# Finding the isotropic strain that gives InP (zinc blende) a target shortest interatomic distance

The task is to find the isotropic strain at which InP (zinc blende) has a shortest interatomic distance of 2.538 Å, to within 0.020 Å. The calculations use PBE in the unnamed code. The available settings are -3, 0, +0.5, +1 and +2.5 %, and no others can be used for a run.

The first run, at 0 %, gives 2.581 Å.

The value so far is too high. Since stretching the lattice lengthens the bonds, the next run uses -3 %, which gives 2.503 Å.

The target of 2.538 Å falls between the results for -3 % and 0 %, but both miss it by more than the tolerance. Of the two, -3 % is closer, giving 2.503 Å. Interpolating linearly between them, we would reach 2.538 Å at about -1.65 %.